**Setting the Fermi velocity of Sc2AsTe (R-3m) through the choice of strain along [11-20] under uniaxial stress**

At which strain along [11-20] under uniaxial stress does the Fermi velocity of Sc2AsTe (R-3m) reach 5.76 ×10⁵ m/s, within 0.01 ×10⁵ m/s? HSE06 calculations in the unnamed code answer this. Only 0, +1, +2 and +3 % are available as settings for the runs.

At +3 %, the first result is 5.52 ×10⁵ m/s. Since the first run, at an extreme setting, came out too low, the search can only move in one direction. +1 % is next and yields 5.69 ×10⁵ m/s. A straight line through the last two results points to roughly +0.2 %. We take 0 %, the nearest setting available, and get 5.75 ×10⁵ m/s. That meets the target 5.76 ×10⁵ m/s within the tolerance. Search complete after three runs.